For ScAl2Ga3N6 (Cm), the aim is to find the share of N replaced by C at which the lattice parameter a comes to 11.711 Å within 0.010 Å. Calculations with PBEsol, carried out in Quantum ESPRESSO, settle the matter. The search is confined to the settings 0, 5.56, 8.33 and 16.67 %, since these are the only ones at which a run can be made.

We begin at 16.67 %, where the calculation gives 11.898 Å. The search began at an end of the available settings, where the result proved too high. With every remaining option on the opposite side, the natural next step was 5.56 %, and it produced 11.752 Å.

Drawing a straight line through the last two points, one expects the target near 2.4 %. The run at 0 %, the nearest setting to this, yields 11.686 Å. Between 0 % and 5.56 % there is no further setting to try, and neither of them brings the result within the tolerance of the target. The closest approach is that of 0 %, which gives 11.686 Å. If the result varied linearly between the two, it would reach 11.711 Å at about 2.1 %.

All of these calculations are gathered in the table that follows, in the order in which they were performed.

\begin{tabular}{lr}
\hline
share replaced (\%) & a (Å) \\
\hline
16.67 & 11.898 \\
5.56 & 11.752 \\
0 & 11.686 \\
\hline
\end{tabular}